**Setting the transverse strain of MgCuPCl (Pmm2) by varying the strain along [100] under uniaxial stress**

The question is which strain along [100] under uniaxial stress gives MgCuPCl (Pmm2) a transverse strain of 0.105 %, with a tolerance of 0.020 %. PBE calculations in VASP 6.6.1 settle it. The choice is limited to -1.5, -0.75, +0.75 and +1.5 %, since calculations are possible at these settings and at no others.

First, +1.5 %: the run gives -0.211 %.
It is known that a crystal that is stretched in one direction usually shrinks across it. Because the current value is too low, the next run used +0.75 % and obtained -0.100 %.
The last two runs, joined by a straight line, point to about -0.64 %. At -0.75 %, the nearest available setting, the result is 0.094 %.
Since the result is within the tolerance, the search ends.